Search among carbon-doped crystals that contain arsenic for a specified substitution energy

Using MACE 0.3.16 with MACE-MPA-0, the substitution energy is calculated for candidates from 9 carbon-doped crystals that contain arsenic, one at a time, until one reaches 0.390 eV within 0.060 eV. The distance to the site's neighbours of each candidate is known from earlier calculations and is listed below.

```
candidate    crystal structure                                                              defect  mean distance to neighbours (Å)
B6As                      R-3m                                           C-doped, cell of 28 atoms                            1.807
BAs                          –                                    C-doped, sheet, cell of 32 atoms                            1.591
In6As5P                   P3m1                                           C-doped, cell of 48 atoms                            2.292
Al4Ga4As3P5                 Cm                                           C-doped, cell of 32 atoms                            2.065
In6SbAs2P3                P31m                                           C-doped, cell of 36 atoms                            2.273
Al4SbAs3                   R3m                                           C-doped, cell of 32 atoms                            2.019
Al4As3P                   Pmm2  C-doped, −2.4% biaxial strain in the (001) plane, cell of 32 atoms                            1.995
Ga3In4AsP6                  Cm                                           C-doped, cell of 28 atoms                            2.183
Li4Zn4As3P               P-43m                                           C-doped, cell of 48 atoms                            2.300
```

The choice is guided by earlier results for carbon-doped crystals that contain arsenic, in which a larger distance to the site's neighbours usually accompanies a higher substitution energy.

The search starts with C-doped Li4Zn4As3P, which gives 3.542 eV. With the value above the target, a candidate with a smaller distance to the site's neighbours is needed, and C-doped B6As (1.807 Å) gives 1.300 eV. Linear estimate from the last two results: distance to the site's neighbours about 1.607 Å. Closest remaining candidate: C-doped BAs, at 1.591 Å. Result: 0.384 eV. That matches the target of 0.390 eV to within tolerance, so this crystal is the one sought, found after three runs.